# In search of the right share of Li replaced by Ni: the distance to the site's neighbours of LiH (rock salt)

At which share of Li replaced by Ni does the distance to the site's neighbours of LiH (rock salt) reach 1.7585 Å, within 0.0100 Å? Calculations with PBE in SIESTA are used to answer this question. Within this study, a crystal can be computed at 0, 3.7, 6.25 and 12.5 % only.

At 6.25 %, the starting point, the calculation returns 1.7903 Å.

The value exceeds the target. Since one point alone gives no direction, a further run follows at 12.5 %, yielding 1.7643 Å. That is close enough to the target of 1.7585 Å, so the search stops after two runs.